Tuning ZrHfSn2Se8 (single layer) to a target mean nearest-neighbour distance by way of the biaxial strain in its plane

Target: a mean nearest-neighbour distance of 2.6715 Å for ZrHfSn2Se8 (single layer), within 0.0020 Å, to be reached by adjusting the biaxial strain in its plane. Runs use PET-OMAD-S in UPET 0.3.1. The settings open to us are limited to -1.5, 0, +1.5 and +3 %.

At 0 % the result is 2.6765 Å.

Stretching a crystal usually moves its atoms apart. With the current value too high, that points to -1.5 %, which gives 2.6651 Å.

No available setting gives 2.6715 Å within the tolerance. Between the neighbours -1.5 % and 0 % it would be reached at about -0.7 %, judging by a straight line through their results. Closest run: 0 %, 2.6765 Å.